For InP (zinc blende), the share of In replaced by Ga was varied to bring the lattice parameter a to 5.497 Å, within 0.020 Å. Each run was a PET-OMAD-S calculation in UPET 0.3.1. The only settings at which runs could be carried out were 0, 25, 50, 75 and 100 %.

The first run, at 75 %, gave 5.551 Å. The value was above the target. Since one run could not show the direction, a second run was made at 50 %, which gave 5.661 Å. The last step had gone the wrong way, so the next run was made at 100 %, on the other side. It gave 5.438 Å. No setting met the tolerance. Neighbouring settings 75 % and 100 % gave results on either side of 5.497 Å, yet both were too far from it. Of the two, 75 % came closest with 5.551 Å. Interpolating linearly between them gave an estimate of about 87 %.